Screening of crystals that contain aluminium for shear modulus

Among 11 crystals that contain aluminium, a crystal with a shear modulus of 110 GPa within 5 GPa is sought. The shear modulus is obtained for one candidate after another from LDA calculations in Quantum ESPRESSO. The table below lists the formation energy of each candidate, as known from earlier calculations.

```
candidate	structure	formation energy (eV/atom)
ScAlN2	P4/mmm	-1.7901
AlP	zinc blende	-0.6046
Al2CoCu	Heusler	-0.4041
LiAlGe	half-Heusler	-0.3472
Y2ScAlN4	Cmmm	-1.7536
Sc3AlPb	Pm-3m	0.0558
AlIr	CsCl type	-0.9512
Sc2Al3GaN6	P3m1	-1.5712
Al4Sb3As	P3m1	-0.1972
AlP	wurtzite	-0.6011
Al2AsP	I-42d	-0.5339
```

Within crystals that contain aluminium, earlier results show a lower shear modulus for most of those with a higher formation energy. This serves as a guide in choosing among the candidates.

A first calculation, for ScAlN2, gives 186 GPa. The result lies above the target, so LiAlGe is taken next because of its higher formation energy of −0.3472 eV/atom. It gives 54 GPa. From a straight line through the previous two results, the target should lie at a formation energy of about −0.9593 eV/atom. The nearest remaining crystal, AlIr at −0.9512 eV/atom, gives 101 GPa. Since the result falls short of the target, the next candidate should have a lower formation energy. This is Sc2Al3GaN6 (−1.5712 eV/atom), which gives 167 GPa. After four runs, no untried candidate lies within the expected range of formation energy, which runs from −1.5712 eV/atom to −0.9512 eV/atom. The nearest value recorded was 101 GPa, for AlIr. The search therefore ends here without a result.